Target: a density of 14.184 g/cm³, within 0.030 g/cm³, for Hf5CN4 (R-3m). Setting varied: biaxial strain in the (0001) plane. Method: PET-OMAD-S in UPET. Calculations are available only at -3.6, -2.4, -1.2 and 0 %.

Run one, at -3.6 %: 14.384 g/cm³. It is known that stretching a crystal usually lowers its density. The value so far is too high, so the search continues with -1.2 %, which yields 14.010 g/cm³. A straight line through the two latest results meets the target near -2.3 %, so the next run uses -2.4 % and gives 14.201 g/cm³. That result meets the target of 14.184 g/cm³ within the tolerance. The search stops after three runs.